For Ba3ZrTi2O9 (P4mm), the goal is a band gap of 1.855 eV within 0.008 eV, and the pressure that gives it is sought through PBEsol calculations in VASP. Only the settings 0, 5, 10, 15 and 20 GPa were available for the runs.

Starting at 20 GPa, the calculation gives 1.977 eV.

A value above the target came from the very first run, which used an extreme setting. Only the settings on the opposite side are left, and 15 GPa is tried next, giving 1.942 eV.

That step was in the right direction yet too small. Going further, to 5 GPa, gives 1.853 eV.

That result lies close enough to 1.855 eV, so no further run is needed.